The pressure at which Sc2Ge2Te5 (P-3m1) reaches a target minimum direct gap

The question here is which pressure sets the minimum direct gap of Sc2Ge2Te5 (P-3m1) to 0.53 eV, within 0.02 eV, and we answer it with PBE calculations in ABINIT 10.8.3. Before these calculations, the crystal structures are relaxed with rev-vdW-DF2. Calculations are possible at 0, 2, 4 and 6 GPa and at no intermediate or further settings.

We start at 0 GPa and obtain 0.76 eV. A first result above the target at the outermost setting leaves only one direction open. The search therefore turns to 4 GPa and finds 0.52 eV. This is close enough to the target of 0.53 eV, which ends the search after two runs.